The aim here is to find the pressure at which SrZrSnPbO6 (P4/mmm) has a lattice parameter a of 4.0725 Å, to within 0.0030 Å, using PBEsol in VASP. The choice is restricted to the settings 0, 2.5, 5 and 7.5 GPa, since runs are possible at these values only.

The first run, at 7.5 GPa, gives 4.0546 Å. It is well established that pressure usually shortens the lattice parameters. With the current value too low, the sensible next choice is 2.5 GPa, and it yields 4.0920 Å.

A linear estimate from the last two results puts the target near 5.1 GPa. We therefore run at 5 GPa, the closest available setting, and obtain 4.0727 Å. The result falls within the tolerance, which completes the search in three runs.